The task: find the biaxial strain in the (0001) plane at which C (R-3m) has a mean nearest-neighbour distance of 1.4094 Å, to within 0.0030 Å. Each run is a rev-vdW-DF2 calculation in Quantum ESPRESSO. Keep in mind that runs can be done at -3.6, -2.4, -1.2 and 0 % and nowhere in between.

At 0 %, the first result is 1.4251 Å. So far the result is too high. We know that stretching a crystal usually moves its atoms apart, so we move to -1.2 % and get 1.4080 Å. That is close enough to 1.4094 Å, so we stop.